## Search for a specified minimum direct gap in crystals of space group Pnma

The aim is to find, among 12 crystals of space group Pnma, one whose minimum direct gap equals 6.0 eV within 0.2 eV. Candidates are calculated one at a time with PBEsol, using VASP 6.6.1.

Values of volume per atom for all candidates, known from earlier calculations, are collected in the table below.

| candidate | volume per atom (Å³) |
|---|---|
| SrCaGe | 29.7 |
| ZnSiO3 | 8.3 |
| CsPbBr3 | 36.7 |
| CsPbI3 | 43.8 |
| LiMgN | 10.3 |
| BaZrSe3 | 26.4 |
| PbCl2 | 25.5 |
| AlHO2 | 7.3 |
| K2Se3 | 29.3 |
| CaH2 | 11.4 |
| MgSO4 | 11.4 |
| CsPbCl3 | 32.5 |

The choice of candidates follows a trend from earlier results for crystals of space group Pnma: a larger volume per atom mostly comes with a smaller minimum direct gap.

The first candidate is CsPbI3, with a calculated minimum direct gap of 2.4 eV.

The value is too low. We therefore turn to PbCl2, whose volume per atom is smaller at 25.5 Å³, and obtain 3.9 eV.

To raise the result, we select CaH2, with a smaller volume per atom of 11.4 Å³. Its value is 3.6 eV.

The result for CaH2 does not follow the expected trend and moves away from the target. The volume per atom is therefore not the sole influence, and further candidates are calculated. Being below the target, the result calls for a smaller volume per atom. The next candidate, AlHO2 at 7.3 Å³, gives 5.9 eV.

This matches the target of 6.0 eV, so the search ends with this crystal.